Which of the crystals of four elements has the wanted elastic constant C11

Which of 8 crystals of four elements has an elastic constant C11 of 57 GPa, within 10 GPa? We calculated the elastic constant C11 one candidate at a time with MACE-MPA-0 in MACE 0.3.16.

Earlier calculations give the volume per atom of each candidate, listed below.

| candidate | volume per atom (Å³) |
|---|---|
| ZnGeAsP (P3m1) | 21.99 |
| Na2NbSbO6 (P4/mmm) | 12.65 |
| Ni4CuPdSn2 (R-3m) | 13.74 |
| Hf3VCN3 (I4mm) | 11.30 |
| Co6NiPtSi8 (R3) | 11.26 |
| TiTaNb2N4 (R-3m) | 10.63 |
| LaAlAsP (P3m1) | 28.40 |
| Zn5CdSe4S2 (R3) | 23.52 |

For crystals of four elements, earlier results show a lower elastic constant C11 mostly where the volume per atom is larger, so this trend guides the search.

1. A first calculation for Hf3VCN3 yields an elastic constant C11 of 525 GPa.
2. Too high, so a larger volume per atom was needed next. LaAlAsP, with a volume per atom of 28.40 Å³, yields 61 GPa.

This lies within the tolerance around the target of 57 GPa, so this crystal is the one sought, found after two runs.